# Biaxial strain in the (100) plane required for a chosen density in CeAu4Si2 (Cmmm)

Using GPAW at the PBE level, we searched for the biaxial strain in the (100) plane giving CeAu4Si2 (Cmmm) a density of 12.05 g/cm³, within 0.03 g/cm³. Only -3, -1.5, 0, +1.5 and +3 % can be used as settings for the runs.

We started at -1.5 %, which gives 12.41 g/cm³.

Because stretching a crystal usually lowers its density, a result that is too high calls for a move towards 0 %. That run gives 12.23 g/cm³.

From the last two runs, a linear estimate gives roughly +1.5 %. The run at +1.5 %, the closest available, yields 12.06 g/cm³.

That meets the tolerance, and the search finishes after three runs.